Screening of crystals that contain tellurium for a target maximum zone-centre phonon frequency without LO shift

Of 15 crystals that contain tellurium, one is sought whose maximum zone-centre phonon frequency without LO shift comes to 239.80 cm⁻¹, within 20.00 cm⁻¹. Each candidate is calculated in turn with r2SCAN in the unnamed code. The bulk modulus of each candidate is known from earlier calculations and is listed below.

\begin{tabular}{lr}
\hline
candidate & bulk modulus (GPa) \\
\hline
InAuTe2 (I-42d) & 49 \\
Mg3TeS2 (P3m1) & 49 \\
BaZrAg2Te4 (Cmm2) & 21 \\
Zn3TeS2 (P3m1) & 65 \\
ZnCdHgTe3 (P3m1) & 43 \\
ZnHg2Te3 (Imm2) & 43 \\
MgZnCdTe3 (P3m1) & 41 \\
RuTe2 (Pa-3) & 120 \\
Zn3TeSeS (P3m1) & 62 \\
SrMnTeO6 (P312) & 110 \\
GaAgTe2 (I-42d) & 46 \\
Cd3TeSeS (P3m1) & 49 \\
Zn2TeSe (R3m) & 56 \\
HgTe (P3\_221) & 13 \\
ZnBe3Te2S2 (R3m) & 70 \\
\hline
\end{tabular}

Earlier results for crystals that contain tellurium show that those with a higher bulk modulus mostly have a higher maximum zone-centre phonon frequency without LO shift. This guides the choice among the candidates.

1. For the first candidate, Cd3TeSeS, the maximum zone-centre phonon frequency without LO shift comes out as 283.47 cm⁻¹.
2. Too high, so the search moves to a lower bulk modulus. The choice is MgZnCdTe3, with 41 GPa, which gives 267.51 cm⁻¹.
3. By a linear estimate, the target lies at a bulk modulus of about 27 GPa. The next candidate is BaZrAg2Te4, nearest at 21 GPa, with a result of 237.59 cm⁻¹.

At 237.59 cm⁻¹, BaZrAg2Te4 reaches the target of 239.80 cm⁻¹, after three runs.